Searching among crystals of three elements for a target density

Looking for a density of 4.5 g/cm³ within 0.2 g/cm³ among 13 crystals of three elements, calculating one candidate at a time with PBEsol in VASP. Here is the mean atomic mass for every candidate, known before the search:

```
candidate	structure	mean atomic mass (u)
ZrTaSi2	Pmmn	82.1
HfTi4N5	Immm	44.0
ScAsO4	I-4	30.6
Sr2PdS3	Immm	63.0
MgAgN	Pnma	48.7
LiBiSe2	P4mm	93.5
AlInSe2	Pmn2_1	74.9
K4CdP2	R-3m	47.2
KNa3Br4	Pm-3m	53.5
CaAg2S2	P-3m1	64.0
CsAlF4	P4/mmm	39.3
V2In3As3	R32	83.9
SrIn2Ag	P4/mmm	106.3
```

The choice is guided by earlier results for crystals of three elements, where a higher mean atomic mass mostly came with a higher density.

We started with K4CdP2. Its density comes out at 2.2 g/cm³. That falls short. Trying a higher mean atomic mass with AlInSe2 (74.9 u) gives 5.2 g/cm³. Linear estimate: a mean atomic mass of about 68.4 u. The nearest remaining candidate is CaAg2S2 at 64.0 u, which gives 5.4 g/cm³. The result for CaAg2S2 goes against the guide, so there is more at play than mean atomic mass. We keep going. Since the value exceeds the target, the next candidate is KNa3Br4, whose mean atomic mass is lower at 53.5 u. Its result is 3.1 g/cm³. Going by a linear estimate, the target sits at a mean atomic mass of about 59.9 u. We ran Sr2PdS3 (63.0 u), the closest left, and got 4.5 g/cm³. That settles it: this is the crystal we were looking for.